**Choosing the share of O replaced by S that gives ZnO (zinc blende) a target Poisson's ratio**

We want the share of O replaced by S that brings the Poisson's ratio of ZnO (zinc blende) to 0.3593, with a tolerance of 0.0030. To find it, we run calculations with PBE in VASP 6.6.1 at several settings. For this exercise, a calculation can be done at 0, 25, 50, 75 and 100 %, but not in between or beyond these values.

At 50 %, the first calculation gives 0.3291.
Too low so far. To see which way the value moves, we make a second run at 25 %, which gives 0.3438.
The last step went the right way but not far enough, so we go further to 0 %. This gives 0.3578.
We are within the tolerance now, and the search stops.